### CdCu2GeSe4 (I-42m): uniaxial strain along z required for a target volume per atom

We seek the uniaxial strain along z at which the volume per atom of CdCu2GeSe4 (I-42m) reaches 23.29 Å³ within 0.03 Å³, using calculations with PBEsol in the unnamed code. The accessible settings are limited to 0, +0.75, +1.5, +2.25 and +3 %.

At 0 %, the first run yields 22.62 Å³. Because stretching a crystal usually gives it more volume, a value that is too low calls for +0.75 %. This gives 22.79 Å³.

A straight line through the last two runs reaches the target at about +2.96 %. The nearest available setting, +3 %, gives 23.30 Å³. The result matches the target of 23.29 Å³ within tolerance, and no further runs are needed.